I need the pressure at which AlGaO3 (R3c) has a density of 5.22 g/cm³, with a tolerance of 0.01 g/cm³. To find it I ran MACE-MPA-0 calculations in MACE 0.3.16 at several settings. Runs are available only at 0, 2.5, 5 and 10 GPa.

Starting point: 0 GPa, with a result of 5.16 g/cm³.

Status: the value is too low. From physics, pressure raises the density. I therefore ran 5 GPa next, which returned 5.27 g/cm³.

From the last two runs, a linear estimate points to about 2.7 GPa, so I chose 2.5 GPa as the nearest available setting. It gives 5.22 g/cm³.

That meets the target within tolerance. I ended the search after three runs.